The question addressed was at which biaxial strain in the (0001) plane the volume per atom of ZnGeN2 (R-3m) attains 9.32 Å³, within 0.02 Å³. It was answered by PBEsol calculations performed with ABINIT 10.8.3. Runs are available at -1, -0.5, 0, +0.5 and +1 % only.

At 0 %, a value of 9.48 Å³ was obtained in the first run. So far the result is too high. It is known that stretching a crystal usually gives it more volume. Accordingly, -1 % is chosen as the next setting, and 9.33 Å³ is obtained. This lies within the tolerance, and the search is ended.